**Identifying a crystal with a prescribed band gap among films that contain aluminium**

To find a crystal among 10 films that contain aluminium whose band gap equals 2.5 eV within 0.1 eV, we calculated the band gap candidate by candidate using PBEsol in GPAW.

For each candidate, the mean nearest-neighbour distance obtained in earlier calculations is given in the table below.

```
candidate,crystal structure,film,mean nearest-neighbour distance (Å)
Li2AlCuAs2(11-20),R3m,6.2 Å,2.447
Al2NiCu(110),P4/mmm,6.1 Å,2.468
AlGa(010),Cm,8.9 Å,2.763
AlBN2(11-20),R3m,8.5 Å,1.595
NbAl12(001),Im-3,11.4 Å,2.723
LiAlBr4(100),Cmmm,4.2 Å,2.543
Al4As3P(010),Cm,6.0 Å,2.398
AlB2N3(010),Cc,12.1 Å,1.511
Al2BiAs(11-20),R3m,8.5 Å,2.528
Al2AsP(11-20),P3m1,3.9 Å,2.332
```

Earlier results for films that contain aluminium show that those with a larger mean nearest-neighbour distance mostly have a smaller band gap, and this trend guided the choice among the candidates.

For the first candidate, Li2AlCuAs2(11-20), we obtain a band gap of 0.0 eV. This is below the target, so we turned to a crystal with a smaller mean nearest-neighbour distance, namely AlB2N3(010) (1.511 Å), which gives 2.5 eV. This candidate is accordingly the crystal in question, which brought the search to an end.